Among 12 crystals that contain gallium, a crystal with a band gap of 1.57 eV, within 0.10 eV, is sought. Candidates are calculated one after the other with r2SCAN in GPAW. Prior to these calculations, all structures were relaxed with PBEsol.

The table below lists the known mean atomic mass of each candidate.

```
candidate   structure  mean atomic mass (u)
ScGaN2           P3m1                  35.7
AlGa3P2N2        Cmm2                  40.8
YScGaN3          Imm2                  40.9
AlGa5P6          P3m1                  46.8
Ga3AlN4            Pm                  36.5
GaTlTeSe         Fmmm                 120.2
YScGaN3          I4mm                  40.9
GaCu6Sn          Pmm2                  71.2
Ga3As2P          Imm2                  65.0
GaAlP2          P-4m2                  39.7
ZnGaPS            R3m                  49.5
Al2Ga2AsP3         Pm                  45.2
```

For crystals that contain gallium, it is known from earlier results that a higher mean atomic mass mostly goes with a smaller band gap. Candidates are chosen with this in mind.

A first calculation was made for GaCu6Sn, giving 0.00 eV. The value is too low. The search moves to a lower mean atomic mass. For ScGaN2, with 35.7 u, the result is 2.67 eV. The linear estimate based on the last two results is a mean atomic mass of about 50.3 u. Since ZnGaPS, with 49.5 u, comes nearest among the remaining candidates, it was chosen, and 2.31 eV was found. The last result lies above the target, which points to a crystal with a higher mean atomic mass. Ga3As2P, at 65.0 u, produces 1.47 eV. Since this crystal meets the target, it is taken as the result of the search, which required four runs.